The target is a mean nearest-neighbour distance of 2.3347 Å for TiNi2PtSi4 (Pm), with a tolerance of 0.0020 Å. The setting varied is pressure. Each run is an LDA calculation in VASP. No setting other than 0, 5, 10 and 15 GPa is open for a run.

Starting at 0 GPa gives a value of 2.3630 Å. The last result was too high. The choice of the next setting follows from the fact that pressure usually brings the atoms closer together. That setting is 5 GPa. It yields 2.3478 Å. By a straight line through the last two results, the target lies at about 9.3 GPa. 10 GPa is the nearest setting that can be used. It gives 2.3347 Å. The result meets the target within the tolerance. No further runs are needed.